# The electron affinity of films with (11-20) faces that contain arsenic and a search for a chosen value

Here we search 11 films with (11-20) faces that contain arsenic for one whose electron affinity comes to 3.777 eV within 0.040 eV. Calculations with LDA in CP2K 2026.2 are run for one candidate at a time. Keep in mind that a different method, PBE, was used to relax the crystal structures before these calculations were done. The table below lists the band gap for each candidate, taken from earlier calculations.

| candidate | crystal structure | film | band gap (eV) |
|---|---|---|---|
| Al3Ga2As5(11-20) | R3m | 6.1 Å | 0.316 |
| In5Sb2As2P(11-20) | R3m | 8.9 Å | 0.714 |
| Al2Ga2SbAs3(11-20) | R3m | 4.1 Å | 1.642 |
| Al4GaAs5(11-20) | R3m | 4.1 Å | 1.846 |
| Ga5As4P(11-20) | R3m | 4.0 Å | 1.537 |
| Ga5As3P2(11-20) | R3m | 4.0 Å | 1.624 |
| Al2Ga2AsP3(11-20) | R3m | 9.8 Å | 0.915 |
| Al5AsP4(11-20) | R3m | 7.8 Å | 1.288 |
| Al2GaIn2As5(11-20) | R3m | 8.4 Å | 1.116 |
| In5As4N(11-20) | R3m | 4.2 Å | 1.362 |
| AlIn2AsP2(11-20) | P3m1 | 6.2 Å | 0.634 |

To choose among the candidates, we relied on a trend seen in earlier results for films with (11-20) faces that contain arsenic: a larger band gap mostly goes with a smaller electron affinity.

First we calculate Ga5As3P2(11-20), which gives 3.853 eV.

The result is above the target. Following the rule of thumb, we turn to a larger band gap and try Al2Ga2SbAs3(11-20) (1.642 eV), which gives 3.756 eV.

That matches the target of 3.777 eV, and so this crystal is the one sought. The search took two runs in total.